# Locating the share of Al replaced by B that yields a desired density for AlGaAsN (P3m1)

The aim is a density of 5.26 g/cm³ (tolerance 0.04 g/cm³) for AlGaAsN (P3m1), to be reached by varying the share of Al replaced by B. Calculations use PBEsol in Quantum ESPRESSO 7.5. Calculations are available only at 0, 25, 50, 75 and 100 %.

The search begins at 25 %, with a result of 4.85 g/cm³.

This is too low, and one run does not show which direction raises it. A second run at 75 % gives 5.27 g/cm³.

This lies within the tolerance, and the search ends after two runs.

Between the runs, the exact value of 5.26 g/cm³ corresponds to about 73.8 %.